The target is a mean nearest-neighbour distance of 2.501 Å ± 0.001 Å for Al3Ni2 (R-3m). The required strain along [0001] under uniaxial stress is found from PET-OMat-S runs in UPET 0.3.1. The accessible settings are restricted to -1, 0, +1 and +2 %.

Starting at 0 % gives 2.498 Å.
With the value too low, the next step follows from physics: stretching a crystal usually moves its atoms apart. Hence +2 %, giving 2.504 Å.
Linear estimation puts the target at about +1.0 %. The nearest setting available is +1 %, giving 2.501 Å.
This is within tolerance of the target, and no further runs are needed.

The complete sequence of runs is given in the following table.

```
strain (%)  mean nearest-neighbour distance (Å)
0                                         2.498
2                                         2.504
1                                         2.501
```